### Finding the biaxial strain in the (100) plane that gives LiAg7O4 (C2/m) a chosen band gap

The aim is to find the biaxial strain in the (100) plane giving LiAg7O4 (C2/m) a band gap of 0.39 eV, accurate to 0.01 eV. Each run is a PBEsol calculation in Quantum ESPRESSO. The runs are restricted to -1.5, 0, +1.5 and +3 %. No other settings can be used.

The search begins with a run at 0 %, giving 0.51 eV. Too high, then, and with one run there is no telling which direction helps. A run at +3 % follows and yields 0.25 eV. Drawing a straight line through the last two results puts the target at roughly +1.4 %. We therefore run at +1.5 %, the closest setting available, and get 0.39 eV. This meets the target of 0.39 eV within the tolerance, so no further runs are needed.